We seek the share of Ge replaced by Si at which Ge (diamond) has a mean nearest-neighbour distance of 2.372 Å, within 0.004 Å. The answer comes from PBE calculations in GPAW. Only the settings 0, 37.5, 50, 87.5 and 100 % are available for runs.

A first run at 50 % gives 2.430 Å. The value is too high. A single run gives no direction, so we try 87.5 %. The result is 2.380 Å. The step helped but was too small. Going on to 100 % gives 2.371 Å. This matches the target within the tolerance, so the search ends after three runs.